For Bi2Te3 (single layer), we seek the biaxial strain in its plane that yields an electron affinity of 4.43 eV to within 0.02 eV, by means of PBEsol calculations in VASP. The search is restricted to the discrete settings -1, -0.5, 0, +0.5 and +1 %.

A first run is performed at 0 % and gives 4.46 eV.

With the result too high and only one point available, the trend cannot be inferred, so we also calculate at +1 %, obtaining 4.61 eV.

The last step went the wrong way, so -1 %, on the other side, is tried next, returning 4.30 eV.

Since the target falls between the values obtained at -1 % and 0 %, an intermediate setting, -0.5 %, is chosen next. It gives 4.38 eV.

Although the results for the adjacent settings -0.5 % and 0 % enclose the target of 4.43 eV, neither is sufficiently close. The search therefore ends without a match, the best result being 4.46 eV for 0 %. Interpolating linearly gives an estimate of roughly -0.19 %.